Screening of crystals that contain gallium for a given minimum optical phonon frequency

The aim was to find which of 15 crystals that contain gallium has a minimum optical phonon frequency of 33 cm⁻¹, within 4 cm⁻¹. Candidates were calculated one after another using LDA in CP2K. The following table lists the mean atomic mass, which is known for every candidate.

```
candidate             mean atomic mass (u)
Ga3InS4 (P3m1)                       56.53
AlGa2N3 (P3m1)                       34.74
Ga2InSbAs2 (Imm2)                    87.64
GaInSbAs (P3m1)                      95.31
AlGaIn2Bi2As2 (Pmm2)                111.77
YGaN2 (P-4m2)                        46.66
GaSb3As3P (Pmm2)                     86.34
GaInSbP (Pmm2)                       84.32
GaInSe2 (P-6m2)                      85.62
Ga3P2N (P3m1)                        47.52
GaCdCu (Pmmm)                        81.89
Ga4AsN3 (P-43m)                      49.48
AlGa2InSb4 (Pm)                      96.04
GaIn2Se3 (C2/m)                      89.38
AlGa2SbP2 (Imm2)                     58.36
```

Earlier results for crystals that contain gallium show that those with a higher mean atomic mass mostly have a lower minimum optical phonon frequency. This trend guides the choice of candidates. For the first candidate, YGaN2, the minimum optical phonon frequency came out as 162 cm⁻¹. The last result exceeded the target. We therefore moved to a higher mean atomic mass and calculated AlGaIn2Bi2As2 (111.77 u), obtaining 31 cm⁻¹. It is therefore the crystal that was looked for. The search required two runs.